We have 13 crystals of space group P-1 and want one with a band gap of 1.3 eV, give or take 0.1 eV. The band gap is obtained from HSE06@PBE calculations in GPAW, for one candidate after another. The crystal structures had been relaxed beforehand with a different method, r2SCAN+D3(BJ).

The candidates and their known mean atomic masses are as follows.

```
candidate	mean atomic mass (u)
Sn2SeS3	69
Hf3Se2S4	91
Cd3Br4Cl2	81
Hf2TeSeS2	105
Al2Ge4O11	31
Ge3Se2S4	56
Sn3Se4S2	82
HfSnCl8	58
NbS2Br2	63
MoTe4Br	114
Zr3Se2S4	62
ZrHfCl8	55
ZrHf3Se8	105
```

Among crystals of space group P-1, a higher mean atomic mass has mostly gone together with a smaller band gap in earlier results, and we use this to choose.

1. Our first choice is Al2Ge4O11. Its band gap is 4.2 eV.
2. To bring the value down, we pick Cd3Br4Cl2, whose mean atomic mass of 81 u is higher. This yields 4.0 eV.
3. Too high. The next candidate, MoTe4Br, has a higher mean atomic mass (114 u) and gives 1.2 eV.

The search is therefore over: this crystal meets the requirement.